Calculations with PBEsol in Quantum ESPRESSO 7.5 were used to determine the pressure for which Ba2Zr6BCl17 (I4/m) reaches a volume per atom of 23.8 Å³, within 0.1 Å³. Calculations are available only at 0, 0.5, 1 and 1.5 GPa, so the answer is limited to these settings.

At 0 GPa, the starting point, the result is 25.1 Å³. Given that pressure lowers the volume per atom, a value that is too high points toward 0.5 GPa, and the run there gave 24.4 Å³. A straight line through the last two runs reaches the target at about 0.93 GPa. The nearest available setting is 1 GPa, which gives 23.9 Å³. With this the target of 23.8 Å³ is met within the tolerance, and the search is complete.